**Screening crystals of space group R3m by minimum direct gap**

There are 14 crystals of space group R3m to choose from, and the aim is a minimum direct gap of 3.209 eV, within 0.100 eV. Each candidate's minimum direct gap is computed separately at the PBE+D3 level in CP2K. Before these calculations, the structures were relaxed using PBEsol.

The table below gives the mean atomic mass of each candidate, which is known in advance.

| candidate | mean atomic mass (u) |
|---|---|
| Si3SnO8 | 27.58 |
| Al4InP5 | 37.76 |
| Al3GaIn3As7 | 72.83 |
| AlGaSbAs | 73.35 |
| SiC | 20.05 |
| Al5As4P | 46.56 |
| AlGa4N5 | 37.59 |
| ZnSiN2 | 30.37 |
| GaB3SbAs3 | 56.08 |
| MgZn4S5 | 44.61 |
| Mg2Zn2CdS5 | 45.21 |
| Mg2Zn2CdO5 | 37.18 |
| MgZn4Te5 | 92.38 |
| Mg2Zn2CdSe5 | 68.66 |

The choice is guided by earlier results for crystals of space group R3m, in which the minimum direct gap is mostly smaller where the mean atomic mass is higher.

We begin with Al3GaIn3As7, which gives 0.150 eV.

To raise the result, a candidate with a lower mean atomic mass is needed, and SiC (20.05 u) is calculated next, giving 3.183 eV.

The result agrees with the target of 3.209 eV to within the tolerance, so this crystal is the one required.